For TaNbC2 (P-6m2), the pressure is changed until the Fermi velocity comes to 6.095 ×10⁵ m/s, within 0.020 ×10⁵ m/s. Method: PBE. Program: VASP 6.6.1. Runs are available only at 0, 5, 10 and 20 GPa.

The search starts at 0 GPa. The result is 5.917 ×10⁵ m/s. The first run sat at an extreme setting and came out too low. That leaves settings on one side only. 5 GPa is next. It gives 6.006 ×10⁵ m/s. By a straight line through the last two results, the target lies near 10.0 GPa. So the next run is at 10 GPa. It gives 6.089 ×10⁵ m/s. That is close enough to 6.095 ×10⁵ m/s. Search done after three runs.

All runs are listed below in the order in which they were made.

```
pressure (GPa),mean Fermi velocity (×10⁵ m/s)
0,5.917
5,6.006
10,6.089
```